A crystal with a Young's modulus of 103.8 GPa, within 3.0 GPa, is sought among 10 crystals that contain gallium. One candidate at a time is calculated with MACE-MPA-0 in MACE 0.3.16.

The mean nearest-neighbour distance of each candidate is known from earlier calculations. The values are listed below.

```
candidate    structure  mean nearest-neighbour distance (Å)
AlGa2SbN2           Cm                                2.039
Ga4BSb2As3         R3m                                2.437
GaNi7P2         I4/mmm                                2.301
GaInBi2           P3m1                                2.819
AlGa2In2Sb5         Cm                                2.715
GaInB2N4          P2/m                                1.556
Al4GaSb5            Cm                                2.685
GaIn3Sb3P           Pm                                2.650
V12Ga3Si          Fm-3                                2.383
Ga5SbAs4            Cm                                2.504
```

Earlier results for crystals that contain gallium show that those with a larger mean nearest-neighbour distance mostly have a lower Young's modulus. This guides the choice among the candidates.

Starting with Ga4BSb2As3, the result is 79.8 GPa.

Too low a result calls for a smaller mean nearest-neighbour distance. The candidate GaNi7P2, at 2.301 Å, gives 191.9 GPa.

A linear estimate gives a mean nearest-neighbour distance of about 2.408 Å. Among the remaining candidates, V12Ga3Si comes closest at 2.383 Å. It gives 102.3 GPa.

This crystal meets the target within the tolerance. The search is complete.